## FeP4 (C2/c): matching a target mean nearest-neighbour distance through the biaxial strain in the (001) plane

For FeP4 (C2/c), we looked for the biaxial strain in the (001) plane at which the mean nearest-neighbour distance was 2.157 Å, give or take 0.004 Å. We ran PBEsol in VASP 6.6.1 at one setting after another. We restricted ourselves to -4.5, -3, -1.5 and 0 %, because no calculations could be carried out at any other setting.

The first run, at 0 %, gave 2.187 Å. We were too high at this stage. Since stretching a crystal usually moves its atoms apart, we moved to −3 %, on the side that should correct this. That run gave 2.131 Å. From the last two points, a straight line gave about −1.6 % for the target. The nearest available setting was −1.5 %. It gave 2.158 Å. That result fell within the tolerance of the target, and we ended the search after three runs.